Goal: an entropy at 298 K of 29.57 J/(K·mol of atoms), within 0.80 J/(K·mol of atoms). Candidates: 10 crystals of space group P4/nmm. Method: PET-OMAD-S in UPET, one candidate per run.

Earlier calculations give the mean nearest-neighbour distance of each candidate:

| candidate | mean nearest-neighbour distance (Å) |
|---|---|
| KLiS | 2.7263 |
| NaLiS | 2.5624 |
| ZrSiS | 2.5861 |
| RbLiS | 2.7768 |
| TaRuN | 2.1275 |
| BaAgTeF | 2.7559 |
| PbClF | 2.7036 |
| NaMgSb | 2.9760 |
| LaAuSb2 | 3.0341 |
| HfSiSe | 2.6616 |

Earlier results for crystals of space group P4/nmm give a useful rule. A larger mean nearest-neighbour distance mostly comes with a higher entropy at 298 K. So the mean nearest-neighbour distance guides the choice.

We start with PbClF. The result is 40.03 J/(K·mol of atoms).

The result is above the target. Next: a crystal with a smaller mean nearest-neighbour distance, namely NaLiS (2.5624 Å). Result: 26.27 J/(K·mol of atoms).

From a straight line through the two most recent points, a mean nearest-neighbour distance of about 2.5963 Å is expected to meet the target. Among those left, ZrSiS (2.5861 Å) is nearest, and its result is 23.24 J/(K·mol of atoms).

ZrSiS breaks the rule of thumb. Its result moved away from the target. Clearly mean nearest-neighbour distance is not the only factor. We go on. Since the result is too low, we choose a crystal with a larger mean nearest-neighbour distance. This is HfSiSe, at 2.6616 Å. Its result is 29.74 J/(K·mol of atoms).

This is the crystal we wanted. It took four runs.